This section determines the strain along [110] under uniaxial stress for which the transverse strain of AlGa4Co5 (P4/mmm) is 0.235 % within 0.040 %. All runs use r2SCAN+rVV10 in the unnamed code. Runs are available at -1.5, -0.75, +0.75 and +1.5 % and at no intermediate or further settings.

A first run at +0.75 % results in -0.200 %. It is known that a crystal that is stretched in one direction usually shrinks across it. With the current value too low, this points to -1.5 % as the next setting. The run gave 0.448 %. A linear estimate based on the last two runs gives -0.76 %. This is rounded to the nearest available setting, -0.75 %, which gives 0.211 %. This is sufficiently close to the target of 0.235 %, so the search ends after three runs.